Using SevenNet-l3i5 in SevenNet 0.13.0, I searched 11 crystals that contain molybdenum for a formation energy of -0.4214 eV/atom, within 0.0100 eV/atom, one calculation at a time.

I started from the known mean atomic mass of each candidate:

| candidate | mean atomic mass (u) |
|---|---|
| MoAs (Pnma) | 85.44 |
| PtMo (WC type) | 145.52 |
| TiTa2Mo2C5 (I4/mmm) | 66.17 |
| Ni3Pt2MoSi6 (P4mm) | 69.22 |
| TiNbCo8Mo2 (P3m1) | 67.01 |
| Co2NiMoSi8 (R3m) | 41.43 |
| Fe2MoB4 (Immm) | 35.84 |
| WMo2Si2Ge4 (C2/m) | 80.27 |
| VMo2C3 (P-6m2) | 46.48 |
| TiMo (Cmmm) | 71.91 |
| CoMo2 (fluorite) | 83.61 |

Earlier results offer a useful hint for crystals that contain molybdenum. Those with a higher mean atomic mass mostly also have a higher formation energy, so I chose with that in mind.

The search opens with CoMo2, whose formation energy turns out to be 0.5802 eV/atom. That is too high, so next comes a crystal with a lower mean atomic mass: Fe2MoB4, with 35.84 u. It gives -0.4221 eV/atom. So this is the crystal the search was meant to find.